Locating the pressure at which Cd4Te3Se (R3m) reaches a target lattice parameter a

Using SIESTA with PBEsol, we locate the pressure at which Cd4Te3Se (R3m) reaches a lattice parameter a of 4.4692 Å to within 0.0080 Å. The available settings are limited to 0, 2, 4 and 6 GPa.

The first run, at 0 GPa, gives 4.5320 Å. So far the result is too high. From physics, pressure usually shortens the lattice parameters. This points to 4 GPa, and the run gives 4.4208 Å.

A linear estimate from the last two runs places the target near 2.3 GPa. We run the closest available setting, 2 GPa, and obtain 4.4700 Å. The search therefore ends after three runs, since the result falls within the tolerance.